A worked example: biaxial strain in the (001) plane and the in-plane stress of Zn3Hg2Te5 (I-4m2)

For Zn3Hg2Te5 (I-4m2), we look for the biaxial strain in the (001) plane that gives an in-plane stress of 1.548 GPa (within 0.200 GPa). Calculations with PBEsol in Quantum ESPRESSO will tell us. The answer must come from the settings we can actually run. Those are -3, -1.5, +1.5 and +3 %, and only those.

Our starting point is -3 %. There the value is -1.733 GPa.

Physics tells us that more stretching needs more tensile stress. The value is too low, so we step to -1.5 %. The result is -0.811 GPa.

From a straight line through the last two results, we expect the target near +2.3 %. The nearest setting on offer is +3 %. There we get 1.410 GPa.

That is within the tolerance, so the search ends.